The biaxial strain in the (0001) plane at which the band gap of TiSi2C3 (P3m1) equals 0.96 eV, to within 0.01 eV, is found by calculations in ABINIT 10.8.3 with PBEsol. Runs can be carried out at -2.25, -1.5, -0.75 and 0 % and at no other setting.

A first calculation at 0 % returns 1.17 eV. The first run used a setting at one end of the range, and its value was too high. Only settings on one side remain, so the next run uses -0.75 %. It gives 1.11 eV. A line through the last two points meets the target at about -2.63 %. The run at -2.25 %, the nearest setting, yields 0.97 eV. The deviation from the target 0.96 eV is within the tolerance. The search ends here.